Goal: a mean nearest-neighbour distance of 2.71 Å for GeSnSe2 (Pmn2_1), within 0.01 Å, by tuning the share of Se replaced by Te. Calculations: LDA in SIESTA. My runs have to be done at one of 0, 25, 50, 75 and 100 %.

I started at 75 % and got 2.81 Å. Above target. One run is not enough to choose a direction, so next is 100 %, giving 2.88 Å. Drawing a straight line through the last two points puts the target near 39 %. At 50 %, the nearest available, the result is 2.74 Å. Closer, but not there yet. Going further in the same direction, 25 % gives 2.71 Å. Close enough to 2.71 Å. Search done.